### Crystals that contain copper with a given formation energy

The formation energy of 13 crystals that contain copper is calculated one by one with PBE+U in VASP 6.6.1 until one comes to -1.310 eV/atom within 0.060 eV/atom. The candidates and their mean atomic masses, known in advance:

```
candidate           mean atomic mass (u)
Ba2NiCu2O5 (Cmmm)                   54.0
LiVCu2F7 (C2/c)                     28.9
MnCu3O3 (P4_2/mnm)                  41.9
KV4Cu3O12 (R-3)                     31.3
Mn2Cu2OF6 (Fd-3m)                   33.4
CrCoCu2O4 (C2/m)                    37.8
RbMnCuF6 (P-1)                      35.3
Li3Ni4CuO8 (C2/m)                   27.9
EuCu4P2 (P4_2/mnm)                  66.9
NaNiCuO2 (Pnma)                     35.4
CoNiCuO4 (Pnma)                     35.0
NaCrCu2F7 (C2/c)                    30.5
MnCu2SnO4 (Pmn2_1)                  45.6
```

Within crystals that contain copper, earlier data link a higher mean atomic mass with a higher formation energy in most cases. This guides the choice, and the rule is not applied beyond crystals that contain copper.

The first candidate is LiVCu2F7, with a formation energy of -2.467 eV/atom.

This is too low, so a crystal with a higher mean atomic mass is next: MnCu2SnO4, with 45.6 u. It gives -1.320 eV/atom.

The search stops here, since this crystal meets the target. Total: two runs.